Here, 10 crystals that contain tellurium are candidates, and the task is to find one whose mean nearest-neighbour distance is 2.804 Å, within 0.030 Å. Mean nearest-neighbour distance is calculated for each in turn with PET-MAD-S 1.6 in UPET.

The table lists the mean atomic mass of each candidate, which is already known.

| candidate | mean atomic mass (u) |
|---|---|
| CdSnTeSe (P3m1) | 109.4 |
| CdTe (wurtzite) | 120.0 |
| Ge2Sb2Te5 (Cm) | 114.1 |
| W2TeO9 (Cmmm) | 53.3 |
| Ga2SiTe (P3m1) | 73.8 |
| CdSn3Te4 (P4/mmm) | 122.4 |
| NaTlTe2 (I-4m2) | 120.6 |
| Hg3Pb2Te5 (I-4m2) | 165.4 |
| Zn4TeS3 (P-43m) | 60.7 |
| GeSnTe2 (R3m) | 111.6 |

Among crystals that contain tellurium, a higher mean atomic mass has mostly gone with a larger mean nearest-neighbour distance in earlier results. The search uses this as a guide.

First, CdTe is calculated, giving 2.839 Å.

Since the result is too high, Ge2Sb2Te5 is chosen for its lower mean atomic mass (114.1 u). It gives 2.818 Å.

This is within the tolerance of the target, so this crystal is the one sought.